On the biaxial strain in the (111) plane required for a given mean nearest-neighbour distance of Fe3Ni (Cu3Au type)

Which biaxial strain in the (111) plane brings the mean nearest-neighbour distance of Fe3Ni (Cu3Au type) to 2.3677 Å, within 0.0040 Å? Calculations with PET-OMat-S in UPET can answer this. No settings other than -3.6, -2.4, -1.2 and 0 % can be used for the runs.

At 0 %, the calculation gives 2.4537 Å.
Because stretching a crystal usually moves its atoms apart, and the current value is too high, the appropriate next step is -2.4 %. The run there gives 2.3948 Å.
A straight line through the last two runs reaches the target at about -3.5 %. The nearest available setting is -3.6 %, which gave 2.3653 Å.
This agrees with 2.3677 Å within the tolerance, so no further runs are needed.